Among 15 crystals that contain sodium, which one has a volume per atom of 14.9 Å³ to within 0.9 Å³? I find out by calculating candidates one by one with r2SCAN, in VASP 6.6.1. Each candidate's mean atomic mass is given below. These values are known before the search starts.

| candidate | structure | mean atomic mass (u) |
|---|---|---|
| NaLiPd6 | C2/m | 83.56 |
| NaBeAs | P6_3/mmc | 35.64 |
| Na2IBr | P4/mmm | 63.20 |
| NaTaP2 | R-3m | 66.47 |
| NaBiTe2 | Fdd2 | 121.79 |
| K2NaTaNb2O9 | Pm | 40.80 |
| NaSrSb | half-Heusler | 77.46 |
| BaNaZrBiO6 | P4_2/mmc | 55.65 |
| NaLiSe2 | P-6m2 | 46.97 |
| BaNaVF6 | P312 | 36.14 |
| Na5Sr2Bi3 | I4/mmm | 91.71 |
| NaCuH2S2 | Pccm | 25.45 |
| NaAg3C2O6 | P-3m1 | 38.88 |
| Cs2NaSbCl6 | Fm-3m | 62.33 |
| Na2YS2F | Cmmm | 36.33 |

I choose candidates with the help of earlier results for crystals that contain sodium: in these, the mean atomic mass and the volume per atom mostly rise together, so a higher mean atomic mass points to a larger volume per atom.

The first candidate is NaTaP2, and its volume per atom comes out as 19.2 Å³.

To bring the value down I take BaNaZrBiO6, whose mean atomic mass of 55.65 u is lower. It yields 14.5 Å³.

So this is the crystal the search was meant to find.